Calculations with PBEsol (VASP 6.6.1) were run on one candidate after the other to find which of 11 crystals that contain lithium has a formation energy of −2.20 eV/atom, with a tolerance of 0.10 eV/atom.

For reference, the table below lists the mean nearest-neighbour distance of all candidates, taken from earlier calculations.

| candidate | mean nearest-neighbour distance (Å) |
|---|---|
| Li2TaNbO6 (Amm2) | 1.897 |
| Li2SeS (P6_3mc) | 2.455 |
| Li5AsO (F-43m) | 2.074 |
| CaLiNiP2 (I-4m2) | 2.425 |
| LiFeSe2 (R-3m) | 2.475 |
| LiIn2Cu (F-43m) | 2.867 |
| LiSbS2 (I4_1/amd) | 2.689 |
| Li7HfO6 (R3) | 1.923 |
| Li2SiO3 (Cmc2_1) | 1.726 |
| LiVH4 (I4_1md) | 1.736 |
| LiNbO3 (cubic perovskite) | 2.124 |

Since, for crystals that contain lithium, a larger mean nearest-neighbour distance has mostly been found together with a higher formation energy, this trend served as a guide for the choice.

The first candidate is Li2TaNbO6, with a calculated formation energy of −2.57 eV/atom. Below target. Next is Li5AsO, chosen for its larger mean nearest-neighbour distance (2.074 Å), with the result −0.85 eV/atom. Next, Li7HfO6 is chosen, since its mean nearest-neighbour distance of 1.923 Å lies nearest to 1.935 Å, where a straight line through the last two results meets the target. It gives −2.18 eV/atom. Hence this crystal is the one being looked for, and no further candidates need to be examined.